The task is to identify, among 12 crystals of space group P4mm, one with a Young's modulus of 97.3 GPa within 2.0 GPa. Calculations with EAM in LAMMPS 22 Jul 2025 are carried out for one candidate at a time.

Earlier calculations provide the volume per atom for every candidate, as set out in the following table.

| candidate | volume per atom (Å³) |
|---|---|
| CoNiPd2Pt2 | 13.53 |
| CoNiPdPt | 12.90 |
| Au5Pd3 | 16.13 |
| CoNi2Cu | 11.17 |
| Ni3Pd2Pt3 | 13.40 |
| Fe2Co2NiPt | 11.49 |
| FeCo2Ni4Pt | 11.28 |
| CoCu2Pt | 12.14 |
| Fe5Co4Ni3Pt2 | 11.49 |
| Fe5Co6CuPt2 | 11.54 |
| FeNi3Pd2 | 12.50 |
| FeNi4Pd2Pt | 12.34 |

For crystals of space group P4mm, a larger volume per atom has mostly been accompanied by a lower Young's modulus in earlier results. This relation is used to direct the search.

The search started from CoCu2Pt, for which the calculated Young's modulus is 136.8 GPa. Since the value exceeds the target, the next candidate was chosen with a larger volume per atom. This is CoNiPd2Pt2, at 13.53 Å³, and the result was 172.3 GPa. The result for CoNiPd2Pt2 moved away from the target, contrary to the rule of thumb, which indicates that volume per atom is not the only factor. The search continues. Because the result is too high, a candidate with a larger volume per atom followed, namely Au5Pd3 with 16.13 Å³. The calculated value is 97.0 GPa. This identifies the crystal sought, and no further candidates need to be examined.